**Adjusting biaxial strain in the (0001) plane to reach a target volume per atom in Al2GaInO6 (R3)**

The aim is to find the biaxial strain in the (0001) plane that brings the volume per atom of Al2GaInO6 (R3) to 10.075 Å³, to within 0.010 Å³. Each run is a calculation with PBE in VASP. Calculations are available only at -0.5, 0, +0.5 and +1 %.

The first run, at -0.5 %, gives 9.941 Å³.

The value found up to this point is too low. Stretching a crystal usually gives it more volume, so the search moves to +0.5 %, where the result is 10.078 Å³. This meets the target of 10.075 Å³ within the tolerance, which ends the search.